The goal is a minimum direct gap of 4.338 eV for Ge4PbO9 (C2), give or take 0.005 eV. The question is what strain along [100] under uniaxial stress gets there. We use LAK calculations in VASP 6.6.1 to find out. These calculations start from structures that were already relaxed with r2SCAN. Runs were possible at a fixed set of settings only. These were 0, +1.2, +2.4 and +3.6 %.

At +2.4 %, the calculation gives 4.375 eV.

The result is above the target. We need a second point to learn the direction. At +3.6 %, we get 4.339 eV.

This is close enough to the target of 4.338 eV. The search stops after two runs.